# GaP (zinc blende): setting the volume per atom with the share of P replaced by N

We want to find the share of P replaced by N at which GaP (zinc blende) has a volume per atom of 18.1 Å³, give or take 0.5 Å³. To find it, we run CHGNet 0.3.0 calculations in the chgnet package. The available settings are limited to 0, 25, 50 and 100 %.

Our first try is at 0 %, which gives 20.8 Å³.

The first run already used a setting at one end of the range, and its result came out too high. That leaves only the settings on one side, so the next run uses 50 %, which gives 16.0 Å³.

The last two runs, joined by a straight line, put the target at roughly 28 %. At 25 %, the closest setting to that, the result is 18.3 Å³.

The result falls within the tolerance, so the search is finished after three runs.